On the biaxial strain in the (0001) plane required for a given band gap of BeO (wurtzite)

The question considered here is which biaxial strain in the (0001) plane gives BeO (wurtzite) a band gap of 7.059 eV, to within 0.040 eV. It is answered with PBE calculations carried out in Quantum ESPRESSO 7.5. The set of settings at which calculations were possible is limited to 0, +1.2, +2.4 and +3.6 %.

The search begins at 0 %, where the value obtained is 7.568 eV. A value that is too high at an extreme setting leaves only one direction open. Accordingly, +1.2 % was examined next, and it gave 7.318 eV. A linear estimate from the last two runs places the target near +2.4 %. The closest setting that can be used is +2.4 %, and there the value is 7.074 eV. With this result inside the tolerance, the search is complete after three runs.